# GaCuSe2 (I-42d): formation energy against share of Se replaced by S

Exercise: at which share of Se replaced by S does the formation energy of GaCuSe2 (I-42d) reach −0.77 eV/atom, within 0.01 eV/atom? We answer this with r2SCAN+D3(BJ)-ATM calculations in the unnamed plane-wave code. Consider only 0, 25, 50, 75 and 100 %, since runs at any other setting are not possible here.

The run at 50 % returns −0.66 eV/atom. This is too high. One run does not show which direction lowers the value, so a second run is made at 100 %. It gives −0.77 eV/atom. This lies within the tolerance, and the search ends.